Our goal here: a mean nearest-neighbour distance of 2.5092 Å for AlGaNiRu (P4mm), within 0.0020 Å, by choosing the right biaxial strain in the (001) plane. All runs are done with LDA in GPAW. Runs can only be done at the following settings: -3, -2, -1 and 0 %.

The first setting is -1 %, which gives 2.4980 Å.

It helps to remember that stretching a crystal usually moves its atoms apart. Our value is too low, so 0 % is the next setting on the right side, and it gives 2.5095 Å. That falls within the tolerance, so the search is finished.